The lattice parameter a of CaMg2As2 (P-3m1) depends on the pressure. We look for the setting that gives 4.278 Å, within 0.004 Å. Each run uses LDA in CP2K 2026.2. We restrict the search to the settings we can compute, which are 0, 1, 2, 3 and 4 GPa.

We begin with 0 GPa. This gives 4.310 Å. Here pressure usually shortens the lattice parameters. Our result is too high, so 1 GPa is the sensible next step. It yields 4.287 Å. The last step goes the right way but not far enough. We move on to 2 GPa. It gives 4.266 Å. The search ends without a match. Results for 1 GPa and 2 GPa bracket the target of 4.278 Å, but both miss the tolerance. We report 1 GPa as the closest, at 4.287 Å. Linear interpolation puts the target near 1.4 GPa.